The question is at which biaxial strain in the (100) plane the volume per atom of Cu3PSe4 (Pmn2_1) reaches 20.160 Å³, to within 0.020 Å³. We answer it by calculation with r2SCAN in VASP 6.6.1. The calculations are limited to a fixed set of settings, namely -1, -0.5, 0, +0.5 and +1 %, and no values in between are available.

At 0 %, the starting point, the result is 20.397 Å³. The value so far is too high. Since stretching a crystal usually gives it more volume, the next setting should lie on the side this indicates, and so we take -1 %, which gives 20.164 Å³. This result is within the tolerance, so the search is finished.